**Which of the crystals of three elements has the wanted maximum zone-centre phonon frequency without LO shift?**

Which of 11 crystals of three elements has a maximum zone-centre phonon frequency without LO shift of 3077 cm⁻¹, within 100 cm⁻¹? We calculate the maximum zone-centre phonon frequency without LO shift for one candidate at a time with HSE06+D3 in VASP.

Earlier calculations give the mean nearest-neighbour distance of each candidate, as listed below.

```
candidate          mean nearest-neighbour distance (Å)
ZrCu2Cl6 (R-3)                                   2.280
AgCN (R3m)                                       1.447
Cu2GeCl6 (R-3)                                   2.262
H3CF (P2_1/c)                                    1.151
CuCN (P6mm)                                      1.378
CSO (R3m)                                        1.290
Mg2Al2Se5 (P-3m1)                                2.451
MgSc2Se4 (R-3m)                                  2.541
Al2TeSe (P-6m2)                                  2.541
Al2Cd2Se5 (P-3m1)                                2.489
CuCN (R3m)                                       1.384
```

Looking at earlier results for crystals of three elements, a larger mean nearest-neighbour distance usually comes with a lower maximum zone-centre phonon frequency without LO shift. The search makes use of this.

Our first calculation, for Al2TeSe, yields 457 cm⁻¹. Too low, so a smaller mean nearest-neighbour distance is called for. The next choice is H3CF, at 1.151 Å, and it yields 3186 cm⁻¹. A linear estimate from the last two results points to a mean nearest-neighbour distance near 1.207 Å. The nearest remaining candidate is CSO, at 1.290 Å, which yields 2103 cm⁻¹. Where does this leave the search? Judging by the results and the rule used to choose candidates, the wanted mean nearest-neighbour distance lies between 1.151 Å and 1.290 Å. None of the remaining candidates sits in that window, so the search ends after three runs. The best we found was 3186 cm⁻¹ for H3CF.